We searched for the share of P replaced by As that brings the Debye temperature of AlB2SbP2 (P3m1) to 511.1 K within 5.0 K, calculating each setting with PBEsol in the unnamed code. The available runs are restricted to 0, 25, 50, 75 and 100 %, and intermediate settings were not computed.

At 25 %, the starting point, the result is 538.3 K. As the result is too high and the direction is not yet known, a second run at 50 % followed, giving 508.0 K. This lies within the tolerance around the target of 511.1 K, so the search ends after two runs.